Finding the right biaxial strain in the (001) plane for the volume per atom of FePtGe2 (P2_1)

In this part we want to find the biaxial strain in the (001) plane at which the volume per atom of FePtGe2 (P2_1) reaches 15.125 Å³, within 0.020 Å³. To answer this we ran calculations with PBE in VASP 6.6.1. Only the settings -2.4, -1.2, 0, +1.2 and +2.4 % were possible for the runs.

We started at 0 % and got 14.995 Å³. Since stretching a crystal usually gives it more volume and our value was too low, it made sense to try +2.4 % next. That run gave 15.155 Å³. The target lies between the results at 0 % and +2.4 %, so we tried +1.2 %, which lies between them. It gives 15.075 Å³. We could not find a setting that hits 15.125 Å³ within the tolerance. It sits between the results of the neighbouring settings +1.2 % and +2.4 %. Of these, +2.4 % comes closest with 15.155 Å³. Drawing a straight line between them suggests the target would be reached at about +2.0 %.